## On the strain along [110] under uniaxial stress at which GaInAs2 (P-4m2) attains a set mean nearest-neighbour distance

For GaInAs2 (P-4m2), the strain along [110] under uniaxial stress is varied until the mean nearest-neighbour distance equals 2.522 Å within 0.001 Å. All runs use PBEsol in GPAW. The available settings are limited to 0, +1, +2 and +3 %.

A first run at 0 % gives 2.519 Å. So far the result is too low. It is known that stretching a crystal usually moves its atoms apart. The next setting was therefore +1 %, which gave 2.522 Å. The target of 2.522 Å is met within the tolerance. The search is complete after two runs.